**The effective electron mass across crystals of space group Imm2 that contain arsenic and the search for a chosen value**

Among 8 crystals of space group Imm2 that contain arsenic, the search is for a crystal with an effective electron mass of 0.05 mₑ, within 0.01 mₑ, and the candidates are taken one by one and calculated with PBE using CP2K 2026.2.

Earlier calculations have already provided the minimum direct gap for every candidate, and these values are collected below.

```
candidate    minimum direct gap (eV)
Al4GaAs5                        1.37
ScAlInAs3                       1.03
Al4GaIn2As7                     0.51
Al2Ga3As3P2                     1.17
Al2GaSb2As                      0.42
AlIn2AsP2                       0.82
GaB2Sb2As                       1.26
AlGa2As2P                       1.00
```

The choice of candidates is guided by earlier results for crystals of space group Imm2 that contain arsenic, in which the effective electron mass is mostly larger where the minimum direct gap is larger. For the first candidate, GaB2Sb2As, the result is 0.30 mₑ. The result lies above the target, so the next candidate should have a smaller minimum direct gap. This is Al2GaSb2As, whose minimum direct gap is 0.42 eV, and it yields 0.04 mₑ. The search therefore ends with this crystal, which matches the target of 0.05 mₑ after two runs.